**Finding the volume per atom that sets the pressure of Fe (fcc)**

We look for the volume per atom at which Fe (fcc) has a pressure of 11 GPa. A deviation of up to 2 GPa is accepted. Each run is an RPBE calculation with the unnamed plane-wave code. Runs can be done at 9.658, 10.078, 10.917, 11.337 and 11.757 Å³ and nowhere else. Any answer has to come from one of these settings.

We start at 11.757 Å³. The result is -23 GPa.
So far the result is too low. From physics, a smaller volume means a higher pressure. The next setting is chosen on the side this points to. 10.917 Å³ gives -9 GPa.
From a linear estimate, the target lies at about 9.72 Å³. We pick 9.658 Å³, the nearest available setting, and get 27 GPa.
The last two runs suggest, by a straight line, a setting of about 10.22 Å³. The closest we can use is 10.078 Å³. It gives 12 GPa.
That is within the tolerance of the target. The search ends here.

The runs above are summed up in the next table. Rows follow the order of the runs.

| volume per atom (Å³) | pressure (GPa) |
|---|---|
| 11.757 | -23 |
| 10.917 | -9 |
| 9.658 | 27 |
| 10.078 | 12 |